### Share of F replaced by H as a control on the density of MgF2 (rutile)

We ask at which share of F replaced by H the density of MgF2 (rutile) reaches 2.10 g/cm³, within 0.08 g/cm³, and answer this with PBEsol calculations in VASP. It should be kept in mind that the calculations were restricted to 0, 37.5, 62.5, 75 and 100 %.

The search opens with a run at 0 %, which gives 3.17 g/cm³. Starting from an end setting, the search obtained a value above the target, so only settings on the opposite side remain under consideration. Of these, 37.5 % is taken next and gives 2.54 g/cm³. Fitting a straight line to the last two results gives an estimate of about 64 %. The nearest available choice is 62.5 %, where the calculation returns 2.11 g/cm³. The value falls within the tolerance, and the search stops here, having used three runs.